This section follows a search for the share of Si replaced by Sn that brings the lattice parameter b of Si3Ge7 (Imm2) to 20.56 Å, with a tolerance of 0.07 Å, based on PBE runs in CP2K. Runs are available at 0, 33.3, 66.7 and 100 % and at no other settings, which means the setting in question can only be one of these.

The search begins at 100 %, where the result is 21.34 Å. With the first run placed at an extreme setting and its result too high, the remaining choices all lay on one side of it. The search therefore continued with 33.3 %, and the result there was 20.52 Å. That is close enough to 20.56 Å to fall within the tolerance, and no further runs were needed.